The aim was to find the strain along [110] under uniaxial stress that brings the volume per atom of YScN2 (P4/mmm) to 13.30 Å³, within a tolerance of 0.01 Å³, on the basis of PBE calculations carried out in VASP. Runs can be carried out only at -0.8, 0, +0.8 and +1.6 %, with no intermediate settings.

The first run, at 0 %, gives 13.24 Å³. So far the value is too low. It is known that stretching a crystal usually gives it more volume, and the search therefore continues with +1.6 %, for which we obtain 13.36 Å³. The linear estimate based on the last two runs is about +0.80 %, and the closest setting that can be used, +0.8 %, gives 13.30 Å³. Since this is within the tolerance, the search is complete after three runs.